# Adjusting strain along [110] under uniaxial stress to reach a target volume per atom in SiO2 (rutile)

For SiO2 (rutile), the question is which strain along [110] under uniaxial stress gives a volume per atom of 8.068 Å³, with a tolerance of 0.010 Å³. The runs use PET-OMat-S+D3(BJ) in UPET 0.3.1. Calculations are available only at -1.2, 0, +1.2 and +2.4 %.

The search begins at 0 %, which gives 7.900 Å³. So far the value is too low. It is known that stretching a crystal usually gives it more volume, and this points to +1.2 % as the next setting. The calculation there gives 7.980 Å³. A straight line through the last two runs reaches the target at about +2.5 %. The nearest available setting is +2.4 %, which gives 8.061 Å³. The target is reached within the tolerance, and the search finishes here.